## Searching crystals of space group Cmmm that contain rhodium for a wanted formation energy

The task was to find a crystal with a formation energy of −0.461 eV/atom, within 0.040 eV/atom, among 10 crystals of space group Cmmm that contain rhodium. Calculations used MACE-MPA-0 in MACE 0.3.16, one crystal after another.

The table shows the mean nearest-neighbour distance of the candidates, as found in earlier calculations.

| candidate | mean nearest-neighbour distance (Å) |
|---|---|
| RhIr3O8 | 1.9810 |
| RhIrO4 | 1.9799 |
| NbAl8CuRh2 | 2.5644 |
| Fe2CoRh | 2.5178 |
| TaAl8CuRh2 | 2.5694 |
| Al8CoCuRh2 | 2.4899 |
| Al4CoPtRh2 | 2.5501 |
| CuRh | 2.5873 |
| TiAl8CuRh2 | 2.5652 |
| PtRhO4 | 2.0012 |

The choice followed earlier results for crystals of space group Cmmm that contain rhodium. In these, the formation energy was mostly higher where the mean nearest-neighbour distance was larger. We started with NbAl8CuRh2. It gave −0.332 eV/atom. Too high. The next candidate needed a smaller mean nearest-neighbour distance. Fe2CoRh had 2.5178 Å and gave −0.042 eV/atom. Against the rule of thumb, Fe2CoRh took us further from the target. Clearly mean nearest-neighbour distance was not the only factor. The search continued. Being too high, this value points to a crystal with a smaller mean nearest-neighbour distance. PtRhO4, with 2.0012 Å, is calculated next and gives −0.776 eV/atom. Below the target. A crystal with a larger mean nearest-neighbour distance was needed. We took Al8CoCuRh2 (2.4899 Å), which gave −0.476 eV/atom. That was within the tolerance, so this crystal was the one sought. No more crystals were tried.